This search aims to find the share of Ti replaced by V at which PbTiO3 (P4mm) attains a lattice parameter c of 4.57 Å, to within 0.01 Å, using r2SCAN calculations in the unnamed plane-wave code. Because the runs could be performed only at 0, 8.33, 12.5 and 25 %, the search for the wanted value is restricted to these settings.

We begin at 8.33 %, which yields 4.51 Å. Since the value is too low and one point gives no direction, we try 12.5 % next, which yields 4.52 Å. The last step went the right way but not far enough, so the next run is at 25 %, further on. It gives 4.56 Å. That is close enough to the target of 4.57 Å, and the search is complete after three runs.